At what biaxial strain in the (0001) plane does the density of Sb2Te2S (R3m) come to 6.224 g/cm³, within 0.004 g/cm³? This is settled by calculations with PBE+D3(BJ) in VASP. Calculations are available only at -0.5, 0, +0.5 and +1 %.

Starting at +0.5 %, the result is 6.171 g/cm³. Since stretching a crystal usually lowers its density and the present value is too low, 0 % is the natural next setting. It yields 6.198 g/cm³. A straight line through the last two runs reaches the target at about -0.48 %. The nearest available setting, -0.5 %, gives 6.226 g/cm³. This lies within the tolerance, and the search ends after three runs.